To locate the biaxial strain in the (010) plane that brings the density of Ti4V3MoN4 (Pmm2) to 5.569 g/cm³ (tolerance 0.030 g/cm³), we carried out a series of PET-MAD-S 1.6 calculations with UPET 0.3.1. Calculations are available only at the following settings: -3, -1.5, 0, +1.5 and +3 %.

An initial calculation at 0 % yields 5.856 g/cm³. Because stretching a crystal usually lowers its density, a value that is too high indicates on which side the target lies. The next run was therefore made at +3 % and yielded 5.586 g/cm³. The result is within the tolerance, so no further runs were required.